## How the lattice thermal conductivity at 300 K of Li2O (antifluorite) responds to strain along [111] under uniaxial stress

The target is a lattice thermal conductivity at 300 K of 15.87 W/(m K) for Li2O (antifluorite), with a tolerance of 0.30 W/(m K). The setting varied is the strain along [111] under uniaxial stress. Each run uses PET-OMat-S in UPET. Calculations could be carried out at 0, +1.5, +3 and +4.5 % and at no other settings.

Run one is at 0 %, with a result of 20.06 W/(m K). Since the first setting lies at one end of the range, a result that is too high leaves only one side open. The search moves to +1.5 %. This run gives 18.38 W/(m K).

Moving further in the same direction, we run at +3 %. It returns 15.96 W/(m K). The search stops here. The setting +3 % yields 15.96 W/(m K), meeting the target after three runs.